Target: a mean nearest-neighbour distance of 2.520 Å for Na2S3 (Cmc2_1), within 0.010 Å. To get there, the share of S replaced by Se is changed and each run is calculated in VASP 6.6.1 with r2SCAN. We can set up runs at 0, 16.7, 66.7, 83.3 and 100 % and at no other setting.

First run at 0 %: 2.408 Å. With the first run at the end of the range and the result too low, the search can only go one way. 66.7 % comes next and gives 2.523 Å. Result accepted: 66.7 % gives 2.523 Å, close enough to 2.520 Å, after two runs. Exactly 2.520 Å lies at about 65.0 % by interpolation between runs.